Which biaxial strain in the (10-10) plane gives Si5PbC6 (P3m1) a strain normal to the plane of 0.3 %, within 0.1 %, is the question here, and calculations with PET-MAD-S 1.6 in UPET 0.3.1 settle it. Runs are available at -1.6, -0.8, +0.8 and +1.6 % and at no other settings.

We begin at +0.8 % and obtain -0.3 %.

The value so far is too low. Since a crystal that is stretched in a plane usually gets thinner across it, the search moves to -0.8 %, which gives 0.3 %.

The value now falls within the tolerance, which ends the search after two runs.